Searching crystals that contain antimony for a wanted band gap

Which of 15 crystals that contain antimony has a band gap of 2.23 eV, within 0.09 eV? We calculate the band gap for one candidate at a time. Each run uses HSE03 in VASP 6.6.1. The atomic positions and cells had already been relaxed with r2SCAN. The following table gives the known mean atomic mass of every candidate.

```
candidate      structure  mean atomic mass (u)
InSb         zinc blende                118.29
AlGaSbAs            P3m1                 73.35
Ga3InSb4           I-42m                101.38
Zn6Sb3As            R-3m                 83.25
Al2InSb3            Imm2                 89.01
Al4SbAs3            Pmm2                 56.81
MgSb2O6         P4_2/mnm                 40.42
Al2GaSb3              Cc                 81.49
NaSbO3              Cmcm                 38.55
In2SbP              P3m1                 95.59
Al2SbAs              R3m                 62.66
Mg2Bi3SbO12         Cmm2                 54.96
AlGaIn2Sb4           R3m                101.67
In2SbAs            P-4m2                106.58
GaIn2Sb3              Cc                110.77
```

Earlier results for crystals that contain antimony show a trend. Those with a higher mean atomic mass mostly have a smaller band gap. We use this to choose the next candidate. We begin with Al2GaSb3, which gives 1.16 eV. We are below the target. Next is Mg2Bi3SbO12, with a lower mean atomic mass of 54.96 u. Its result is 1.07 eV. Against the rule of thumb, Mg2Bi3SbO12 moved the result away from the target. So the mean atomic mass does not explain everything. The search continues. We are below the target. Next is NaSbO3, with a lower mean atomic mass of 38.55 u. Its result is 2.27 eV. This is the crystal we were looking for. The search stops here.